## Selecting among crystals of space group I4/mmm by maximum zone-centre phonon frequency without LO shift

This memo describes a search among 16 crystals of space group I4/mmm for a crystal whose maximum zone-centre phonon frequency without LO shift is 660.7 cm⁻¹, within 20.0 cm⁻¹. Each candidate is calculated in turn with PET-OMAD-S in UPET 0.3.1. From earlier calculations, the mean nearest-neighbour distance is already known for each candidate. The values are as follows.

\begin{tabular}{lr}
\hline
candidate & mean nearest-neighbour distance (Å) \\
\hline
SrAl2Ag2 & 2.78 \\
K5Ca2Bi3 & 3.49 \\
Al3Ru2 & 2.53 \\
V2Ga & 2.55 \\
Ba2ZrS4 & 2.66 \\
TiIr3 & 2.70 \\
MoGe2 & 2.67 \\
CdAg2 & 2.83 \\
AlTl5Bi6 & 3.38 \\
Al7Ni & 2.70 \\
HfTa3C4 & 2.23 \\
ZrAg2 & 2.87 \\
HfSi2 & 2.66 \\
Ti2VCN2 & 2.06 \\
SrC2 & 1.75 \\
LaScGe & 2.98 \\
\hline
\end{tabular}

Earlier results for crystals of space group I4/mmm show that those with a larger mean nearest-neighbour distance mostly have a lower maximum zone-centre phonon frequency without LO shift. This guides the choice of candidates. A first calculation for Ti2VCN2 gives a maximum zone-centre phonon frequency without LO shift of 710.1 cm⁻¹. The result is above the target. We therefore move to a crystal with a larger mean nearest-neighbour distance, namely HfTa3C4 (2.23 Å), which gives 661.7 cm⁻¹. With this result, the search for a crystal near 660.7 cm⁻¹ is complete.